Which strain along [010] under uniaxial stress gives TaSbO5 (Pm) the wanted minimum direct gap

To find the strain along [010] under uniaxial stress that gives TaSbO5 (Pm) a minimum direct gap of 3.088 eV within 0.040 eV, I ran HSE06@PBE calculations in GPAW 26.7.0. Before these calculations, the structures were relaxed with PBE, a different method. We can only run the calculations at 0, +1.2, +2.4 and +3.6 %.

Starting at 0 % gives 3.374 eV.

With the first run at the limit of the range giving a value that was too high, every remaining setting lies on one side of it. Next in line was +1.2 %, which gave 3.095 eV. That is close enough to 3.088 eV, so no further runs are needed.